The task was to find the biaxial strain in the (001) plane that brought the minimum direct gap of K3TaNb2O9 (Cmmm) to 1.96 eV, within 0.01 eV. Each run was a PBE calculation done in SIESTA. The structures used here came from an earlier relaxation with PBEsol. We could only run calculations at -0.8, 0, +0.8 and +1.6 %, so we limited the search to these settings.

As a starting point we chose +0.8 %. The result was 1.82 eV. That was too low. To learn which way the value changed, we ran a second calculation at -0.8 %, which gave 1.96 eV. The value lay within the tolerance, and the search was complete after two runs.